Among 10 films with (101) faces that contain oxygen, one with an ionisation energy of 7.959 eV, within 0.100 eV, is sought. The ionisation energy is calculated for one candidate at a time at the HSE06 level with the unnamed code.

Below, the candidates are given with the band gap known from earlier calculations.

| candidate | crystal structure | film | band gap (eV) |
|---|---|---|---|
| TiO2(101) | I4_1/amd | 14.0 Å | 4.0 |
| CaWO4(101) | I4_1/a | 14.2 Å | 5.9 |
| Sr3Al2O6(101) | I4/mmm | 7.4 Å | 3.8 |
| GeO2(101) | P4_12_12 | 4.1 Å | 5.5 |
| Ba3Lu2O6(101) | I4/mmm | 4.2 Å | 3.6 |
| LaNbO4(101) | I4_1/a | 9.7 Å | 5.4 |
| HfGeO4(101) | I4_1/a | 4.4 Å | 5.2 |
| LaZnPO(101) | P4/nmm | 3.6 Å | 2.6 |
| ScVO4(101) | I4_1/a | 13.2 Å | 4.2 |
| BeO(101) | P4_2/mnm | 4.6 Å | 6.9 |

Among films with (101) faces that contain oxygen, a higher ionisation energy has mostly been found together with a larger band gap in earlier work. The selection is guided accordingly. For GeO2(101), chosen as the starting candidate, the ionisation energy is found to be 9.547 eV. Since this result is too high, a crystal with a smaller band gap is selected next: TiO2(101), with 4.0 eV, which gives 8.473 eV. A straight line through the last two results places the target at a band gap of about 3.3 eV. Of the remaining candidates, Ba3Lu2O6(101) (3.6 eV) lies closest and gives 4.828 eV. The target is estimated at a band gap of about 3.9 eV by a straight line through the last two points, and Sr3Al2O6(101), with 3.8 eV, is the closest remaining choice. It gives 5.507 eV. The search was concluded without a match. Based on the results obtained and the selection rule applied, the sought crystal is expected to have a band gap between 3.8 eV and 4.0 eV, but no untried candidate falls within this interval. The closest result, 8.473 eV, was obtained for TiO2(101).